**Target density for MoGe2 (Pnma): search over the strain along [100] under uniaxial stress**

This page records a search for the strain along [100] under uniaxial stress that gives MoGe2 (Pnma) a density of 8.560 g/cm³, within 0.007 g/cm³. All runs were made with PET-OMAD-S in UPET. Runs may be carried out at 0, +1.2, +2.4 and +3.6 %, and at no other settings.

First, +3.6 % is tried. This gives 8.502 g/cm³.

It is known that stretching a crystal usually lowers its density. With the current value too low, the search was therefore moved to +1.2 %, which gave 8.602 g/cm³.

From a straight line through the last two results, the target is expected near +2.2 %. The run is made at +2.4 % and gives 8.555 g/cm³.

This result is accepted, as it falls within the tolerance of the target. The search required three runs.

For reference, all runs are collected below in the order in which they were made.

\begin{tabular}{lr}
\hline
strain (\%) & density (g/cm³) \\
\hline
3.6 & 8.502 \\
1.2 & 8.602 \\
2.4 & 8.555 \\
\hline
\end{tabular}